Tuning the Fermi velocity of HfTe2 (CdI2 type) by strain along [11-20] under uniaxial stress

Goal: a Fermi velocity of 3.643 ×10⁵ m/s (within 0.020 ×10⁵ m/s) for HfTe2 (CdI2 type), reached by changing the strain along [11-20] under uniaxial stress. Calculations were done with r2SCAN+D3(BJ) in GPAW. Calculations could be set up at -1.6, -0.8, 0 and +0.8 % and at no other settings.

The search began at −1.6 %. The result was 3.988 ×10⁵ m/s. After the first run at the end of the range gave too high a value, the only settings left were on one side of it. We ran −0.8 % next. The result was 3.829 ×10⁵ m/s. Drawing a straight line through the last two results put the target near +0.14 %. The closest setting we could use was 0 %. It gave 3.656 ×10⁵ m/s. The value was within the tolerance, so we stopped after three runs.